# Search for the biaxial strain in the (001) plane that gives Si5GeN8 (Pm) a target density

The question is at which biaxial strain in the (001) plane the density of Si5GeN8 (Pm) reaches 3.462 g/cm³, within 0.010 g/cm³. Calculations with MACE-MPA-0 in MACE answer it. The set of accessible settings is limited to -3, -1.5, 0, +1.5 and +3 %.

At 0 %, the first run gives 3.536 g/cm³.

The last result was too high. It follows from physics that stretching a crystal usually lowers its density. The search accordingly proceeds to +1.5 %. The run gives 3.469 g/cm³. This matches the target of 3.462 g/cm³ closely enough. The search ends.